The question is which biaxial strain in the (10-10) plane brings the density of Mg (hcp) to 1.736 g/cm³ within 0.004 g/cm³. I calculate this with PBEsol in the unnamed code. Only the settings 0, +1.5, +3 and +4.5 % can be calculated here.

I start at 0 %, which gives 1.792 g/cm³. Because stretching a crystal usually lowers its density and the current value is too high, the next setting to try is +3 %. It gives 1.738 g/cm³. This is within the tolerance, so I stopped after two runs.